For 9 crystals of space group Cmc2_1, the Debye temperature is computed candidate by candidate with PET-OMat-S in UPET 0.3.1 until one reaches 135.53 K within 8.00 K.

The mean nearest-neighbour distance of the candidates, known from previous calculations, is listed below.

```
candidate    mean nearest-neighbour distance (Å)
Pd3PtSi2Ge2                                 2.48
Ag2SiTe3                                    2.62
ZrTi3Si4                                    2.51
Na6ZnSe2S2                                  2.66
Ag2SnTe3                                    2.80
Cu2GeSe2S                                   2.33
Pd3PtSi4                                    2.45
Li2La2GaSi2                                 2.75
Ag2GeTe3                                    2.69
```

Candidates are ordered using a trend found earlier for crystals of space group Cmc2_1, in which a larger mean nearest-neighbour distance mostly goes with a lower Debye temperature. For Pd3PtSi4, the first candidate, the calculated Debye temperature is 349.39 K. Since the result is too high, the next candidate has a larger mean nearest-neighbour distance. Ag2GeTe3, with 2.69 Å, gives 150.06 K. Assuming a straight line through the last two results, the target lies at a mean nearest-neighbour distance of about 2.71 Å. Li2La2GaSi2 (2.75 Å) is closest and yields 341.89 K. Contrary to the rule, the result for Li2La2GaSi2 is further from the target. Mean nearest-neighbour distance therefore does not fully control the result. The next candidate, Ag2SnTe3, has a larger mean nearest-neighbour distance of 2.80 Å, chosen because the last result was too high. Its result is 140.62 K. As this result lies within tolerance of the target value, this crystal is the one sought.